**Tuning the density of Si (diamond) by biaxial strain in the (111) plane**

At what biaxial strain in the (111) plane does Si (diamond) have a density of 2.19 g/cm³, within 0.01 g/cm³? Calculations with rev-vdW-DF2 in CP2K 2026.2 answer this. The data cover the settings 0, +1.5, +3 and +4.5 % and no others.

The first run, at 0 %, gives 2.30 g/cm³. The value so far is too high. Since stretching a crystal usually lowers its density, the next setting is +1.5 %, on the side this points to. It gives 2.24 g/cm³.

A straight line through the last two runs reaches the target at about +2.8 %. The nearest available setting is +3 %, which gives 2.19 g/cm³. That result meets the target of 2.19 g/cm³ within the tolerance, so no further runs are needed.

Listed in order of execution, the runs are as follows.

```
strain (%)  density (g/cm³)
0                      2.30
1.5                    2.24
3                      2.19
```